# Identification of a crystal with a prescribed minimum direct gap among crystals of two elements

Which of 12 crystals of two elements has a minimum direct gap of 10.511 eV, within 0.200 eV, is examined here with RS-DDH in VASP 6.6.1, the minimum direct gap being calculated for one candidate at a time. Prior to these calculations, the structures were relaxed with r2SCAN.

For all candidates the mean atomic mass is available beforehand, as given below.

\begin{tabular}{lr}
\hline
candidate & mean atomic mass (u) \\
\hline
GeN2 (Pa-3) & 33.5 \\
CdTe (zinc blende) & 120.0 \\
Ga2O3 (R-3c) & 37.5 \\
HfS2 (Pca2\_1) & 80.9 \\
AlAs (zinc blende) & 51.0 \\
GaS (Pnnm) & 50.9 \\
TiO2 (Pbca) & 26.6 \\
TiO2 (C2/m) & 26.6 \\
SiO2 (P3\_221) & 20.0 \\
MgSe (rock salt) & 51.6 \\
AlAs (P4\_2/mnm) & 51.0 \\
MoN2 (P6\_3/mmc) & 41.3 \\
\hline
\end{tabular}

In earlier results for crystals of two elements, crystals with a higher mean atomic mass were mostly found to have a smaller minimum direct gap, and this was taken into account in choosing the next candidate.

1. For TiO2 (Pbca), the first crystal calculated, the minimum direct gap comes out as 3.692 eV.
2. This result is too low, so a crystal with a lower mean atomic mass is taken next: SiO2, with a mean atomic mass of 20.0 u. It gives 10.445 eV.

This crystal is therefore the one that was sought, and the search was concluded after two runs.